Exercise: at which biaxial strain in the (001) plane does the volume per atom of Cs2SnPbI6 (Pmc2_1) reach 39.5 Å³, within 0.1 Å³? We answer this with PET-OMAD-S+D3(BJ) calculations in UPET. Consider only -0.75, 0, +0.75 and +1.5 %, since runs at any other setting are not possible here.

At 0 %, the calculation yields 39.7 Å³. With the value too high, the next setting is chosen on the side indicated by the fact that stretching a crystal usually gives it more volume. This is -0.75 %, and the result is 39.5 Å³. The tolerance is satisfied, and the search is complete.